Here we look for the biaxial strain in the (001) plane at which the strain normal to the plane of Ga7Sb3P4 (Cm) equals 0.5 %, within 0.1 %, based on PBE calculations in VASP. Runs are available only at the following settings: -1.5, -0.75, +0.75 and +1.5 %.

A first run at +0.75 % yields −0.5 %.

At this point the value is too low. We know that a crystal that is stretched in a plane usually gets thinner across it. Following that, the next choice is −0.75 %, and the result is 0.5 %. That is within the tolerance, so the search ends here.